**Crystals that contain carbon: looking for a given Debye temperature**

We are looking for a crystal among 11 crystals that contain carbon whose Debye temperature is 537.42 K, give or take 10.00 K. Each candidate is calculated separately with MACE-MPA-0 in MACE. Here are the volumes per atom of the candidates, all from earlier calculations.

```
candidate       structure  volume per atom (Å³)
RuMoSiC              P3m1                 11.92
HfNbAl4C6            C2/m                 10.85
Ta2NbC3            I4/mmm                 11.27
Si4Ge3Sn2Pb2C5         Pm                 17.73
Zr2RuC           P6_3/mmc                 15.70
Ti2Al3C4         P6_3/mmc                 10.91
Ta3Nb4VC5N3            Cm                 11.21
Mg2Fe3Co3C2         P-4m2                 11.05
Zr2Hf4P5C              Cm                 16.94
HfMoCN                P-6                 11.89
HfCr5CN5             P3m1                  8.94
```

The choice is guided by what earlier results show for crystals that contain carbon: where the volume per atom is larger, the Debye temperature is mostly lower.

The first candidate is Zr2RuC, and its Debye temperature comes out as 360.67 K.

Since the result is too low, the next candidate should have a smaller volume per atom. We take RuMoSiC (11.92 Å³) and get 467.26 K.

A straight line through the last two results puts the target at a volume per atom of about 9.43 Å³. Among the remaining candidates, HfCr5CN5 comes nearest (8.94 Å³), and it gives 619.51 K.

The last two results give a linear estimate of about 10.55 Å³ for the volume per atom. Of the crystals still left, HfNbAl4C6 is closest at 10.85 Å³. Its result is 535.01 K.

That matches the target within the tolerance, and the search ends with this crystal.